Target: a volume per atom of 24.923 Å³ for Ga3InAs4 (Amm2), within 0.020 Å³, to be reached by adjusting the share of Ga replaced by Al. Runs use PET-OMat-S in UPET 0.3.1. Calculations are available at 0, 16.7, 50, 83.3 and 100 % and at no other settings.

At 16.7 % the result is 25.228 Å³. The value is above the target. A single run says nothing about direction, so 50 % is tried as well and gives 25.105 Å³. Drawing a straight line through the last two results puts the target near 99 %. Next run at 100 %, the nearest available, gives 24.937 Å³. The search ends with this run, as the result lies within the tolerance.